Biaxial strain in its plane as a route to a target band gap in GeP (single layer)

The biaxial strain in its plane is varied until the band gap of GeP (single layer) comes to 1.588 eV, within 0.004 eV. The runs use LDA in the unnamed code. The search is limited to the settings 0, +0.75, +1.5 and +2.25 %, since runs are possible there and nowhere else.

A first run at 0 % gives 1.598 eV.

An end setting was tried first, and the value it gave lies above the target. The remaining candidates are therefore all on one side. +0.75 % is next and yields 1.587 eV.

That lies within the tolerance around the target of 1.588 eV. The search stops here.